We search 12 crystals of three elements for a volume per atom of 21.51 Å³. The tolerance is 1.00 Å³. Candidates are calculated one at a time with PBE in VASP 6.6.1.

Each candidate's mean atomic mass is known in advance, as follows:

```
candidate           mean atomic mass (u)
MgCd3Te4 (P-43m)                  108.99
Bi2TeO3 (P-62m)                    98.93
Sn2TeS (R-3m)                      99.27
GaBiP4 (F-43m)                     67.10
Nb2SnSe (P4/mmm)                   95.87
AlBAs2 (P-4m2)                     46.91
LaPd3P (I-43m)                     97.83
ZrAl2N3 (P6_3/mmc)                 31.20
GaBiSe4 (P4mm)                     99.10
TeS2F2 (P6/mmm)                    45.94
Be3CdSe4 (P-43m)                   56.92
NaTi2B6 (Fm-3m)                    20.40
```

Among crystals of three elements, a higher mean atomic mass mostly goes with a larger volume per atom. Earlier results show this. It guides which candidate to try next. The search begins with Sn2TeS, which gives 28.59 Å³. The result is too high. Nb2SnSe has a lower mean atomic mass, namely 95.87 u. It comes out at 37.36 Å³. Nb2SnSe did not behave as the rule of thumb predicts. Its result is further from the target. The mean atomic mass is only part of the picture. We are above the target. We pick a crystal with a lower mean atomic mass. That is TeS2F2, with 45.94 u, and it gives 21.30 Å³. That crystal meets the target of 21.51 Å³. The search ends after three runs.